The question is at which biaxial strain in the (001) plane the mean nearest-neighbour distance of HfWO5 (Pm) reaches 1.910 Å. A tolerance of 0.001 Å is allowed. Calculations with PBEsol in VASP 6.6.1 answer it. We can run the calculation at -1, 0, +1 and +2 %, and at no other setting.

First run: at 0 %, the value is 1.897 Å. The value so far is too low. We know that stretching a crystal usually moves its atoms apart. The next setting is therefore +1 %. It gives 1.904 Å. Draw a straight line through the last two points. It meets the target near +1.9 %. At +2 %, the closest setting, we get 1.910 Å. The run at +2 % gives 1.910 Å, which meets the target. In total, three runs were made.

The next table gives each run from this solution in sequence.

| strain (%) | mean nearest-neighbour distance (Å) |
|---|---|
| 0 | 1.897 |
| 1 | 1.904 |
| 2 | 1.910 |